## Selecting among crystals that contain chlorine a crystal with a prescribed minimum direct gap

From 14 crystals that contain chlorine, a crystal is to be identified whose minimum direct gap is 4.4 eV, within 0.2 eV. The minimum direct gap is obtained one candidate at a time from r2SCAN+D3(BJ) calculations in GPAW.

For each candidate, the formation energy has already been calculated. The values are as follows.

```
candidate           formation energy (eV/atom)
LiCl (I4/mmm)                            -2.05
Bi2S2ICl (Pmn2_1)                        -0.75
PCl3 (P6_3)                              -0.83
S3Cl2 (P2_1/c)                           -0.19
Ca2BrCl3 (P3m1)                          -2.71
Ca2H2BrCl (P4mm)                         -1.73
InCuCl4 (C2/m)                           -1.10
Hg3Bi2S2Cl8 (C2/m)                       -0.95
Hg2ICl (I4mm)                            -0.62
LiCl (CsCl type)                         -1.83
LiBiSCl2 (Cmcm)                          -1.33
Cd2I3Cl (R-3m)                           -1.06
CuBiSCl2 (Cmcm)                          -0.79
Zn3CdCl8 (R-3m)                          -1.37
```

Among crystals that contain chlorine, the minimum direct gap has in earlier results mostly fallen as the formation energy rises, and the search is guided accordingly.

The first candidate is LiBiSCl2, whose minimum direct gap comes out as 2.8 eV.

As the value falls short of the target, the next candidate should have a lower formation energy. This is LiCl (CsCl type), at -1.83 eV/atom, which gives 5.8 eV.

The last two results, joined by a straight line, point to a formation energy of about -1.60 eV/atom. The nearest candidate left is Ca2H2BrCl (-1.73 eV/atom), which gives 4.4 eV.

This crystal is therefore the one sought, and the search ends.